# Finding a target elastic constant C12 among crystals that contain magnesium

Goal: among 12 crystals that contain magnesium, one with an elastic constant C12 of 27.87 GPa, within 4.00 GPa. I run SevenNet-0 in SevenNet on the candidates one after the other. Here is the mean nearest-neighbour distance of each candidate, as known from earlier work:

| candidate | structure | mean nearest-neighbour distance (Å) |
|---|---|---|
| MgHfO3 | R-3 | 2.05 |
| MgGeN2 | I-42d | 1.94 |
| MgZrNi2Sb2 | R3m | 2.63 |
| MgGa2N2F2 | F-43m | 1.97 |
| Mg3TeSeS | P3m1 | 2.58 |
| MgZn2CdO4 | P3m1 | 2.02 |
| Mg4OF6 | P4_2/nmc | 2.02 |
| MgZnSn2O6 | R3 | 2.06 |
| LiMgBi | half-Heusler | 2.86 |
| Mg3TeS2 | P3m1 | 2.52 |
| Mg4Zn3O7 | R-3m | 2.14 |
| Mg2GaIn3O8 | R-3m | 2.07 |

Among crystals that contain magnesium, a larger mean nearest-neighbour distance has mostly gone with a lower elastic constant C12 in earlier results, so I let that guide the choice.

1. For MgHfO3, the first candidate, the result is 121.08 GPa.
2. To bring the value down I chose LiMgBi, whose mean nearest-neighbour distance of 2.86 Å is larger. Its result is 29.99 GPa.

That matches 27.87 GPa within tolerance, so I have my crystal.